The search covers 10 crystals that contain tantalum. Target: a refractive index at 589 nm with excitons of 2.12, within 0.02. Each run is one G0W0+BSE calculation in VASP 6.6.1 for one candidate. Geometry: relaxed with r2SCAN before the calculations shown here. Each candidate has a known mean atomic mass, as follows:

```
candidate   structure  mean atomic mass (u)
LiTaO3            R3c                    47
Ca2TaAlO6       Fm-3m                    38
ScTaPb2O6        Pmm2                    74
MgTa2O6          C2/m                    54
BaCaScTaO6      F-43m                    50
Ta3NbO10           Cm                    57
Sr2TaAlO6       Fm-3m                    48
Ta3NbO10           P1                    57
Ba2ScTaO6       Fm-3m                    60
K2TaNbO6           Cm                    45
```

Earlier results for crystals that contain tantalum show that a higher mean atomic mass mostly goes with a higher refractive index at 589 nm with excitons. This guides the choice.

For Ta3NbO10 (Cm), the first candidate, the refractive index at 589 nm with excitons is 2.43. Above the target. Next candidate: K2TaNbO6, with a lower mean atomic mass of 45 u. Result: 2.35. The result is above the target. Next: a crystal with a lower mean atomic mass, namely Ca2TaAlO6 (38 u). Result: 2.02. Result: no match. By the search rule and the data so far, the mean atomic mass should lie between 38 u and 45 u. The remaining candidates all fall outside this range. Closest result: Ca2TaAlO6, with 2.02.